### Hf3N2O3 (Cmcm): reaching a target mean nearest-neighbour distance by varying the share of Hf replaced by Ge

Our aim is a mean nearest-neighbour distance of 2.0886 Å for Hf3N2O3 (Cmcm), within 0.0090 Å, by choosing the share of Hf replaced by Ge. We find the right setting through MACE-MPA-0+D3(BJ) calculations done with MACE 0.3.16. Keep in mind that runs are possible at 0, 33.3, 50, 83.3 and 100 % and at no other settings.

A first run at 50 % gives a value of 1.9535 Å.

The result falls short of the target, and we do not yet know which way to go. So we try 33.3 %, where the value is 1.9895 Å.

We moved in the right direction but did not go far enough. The next run is at 0 %, further on, and gives 2.0827 Å.

The result is within the tolerance of the target value, so no further runs are needed. In total the search took three runs.